## How the biaxial strain in the (001) plane can be chosen to give ZrHf2TiO8 (P-42m) a required band gap

The task is to find the biaxial strain in the (001) plane at which ZrHf2TiO8 (P-42m) has a band gap of 3.319 eV, allowing a deviation of 0.010 eV. To do so, we perform calculations with PBE in VASP. The calculations can be carried out only at the following settings: -4.5, -3, -1.5 and 0 %.

At 0 %, the calculated value is 3.351 eV. Since the first run sat at the edge of the available settings and its value was too high, the remaining settings all lie on one side. Of these, -3 % is tried next and gives 3.263 eV. Assuming a straight line through the two most recent points, we expect the target at about -1.1 %. The run at -1.5 %, the nearest available setting, gives 3.296 eV. This search finds no suitable setting. The target of 3.319 eV lies between the results of the neighbouring settings -1.5 % and 0 %, and both are outside the tolerance. The result of -1.5 %, 3.296 eV, is the closer one. If we draw a straight line between the two results, it reaches the target at about -0.9 %.